### Locating a crystal with a specified work function among sheets that contain vanadium

Among 11 sheets that contain vanadium, we look for one whose work function lies within 0.030 eV of 5.618 eV. The calculations use GPAW at the PBEsol level, one candidate at a time.

Values of mean nearest-neighbour distance from earlier calculations are available for all candidates:

```
candidate    mean nearest-neighbour distance (Å)
ZrVSe2S2                                    2.45
VWSe2S2                                     2.39
TaVSn2S8                                    2.44
Ti2VSnSe4S4                                 2.45
HfVSe2S2                                    2.45
Hf2VSnS8                                    2.46
VWTe4                                       2.67
ZrHfVSe6                                    2.67
Zr2VWSe8                                    2.55
VAlSe4                                      2.48
TiVSe2S2                                    2.40
```

Earlier results for sheets that contain vanadium show that those with a larger mean nearest-neighbour distance mostly have a smaller work function, and this guides the choice of the next candidate.

The first candidate is HfVSe2S2, with a calculated work function of 5.501 eV. The last result is short of the target, so the search moves to VWSe2S2, which has a smaller mean nearest-neighbour distance (2.39 Å). It returns 5.599 eV. That matches the target within the tolerance, and the search stops.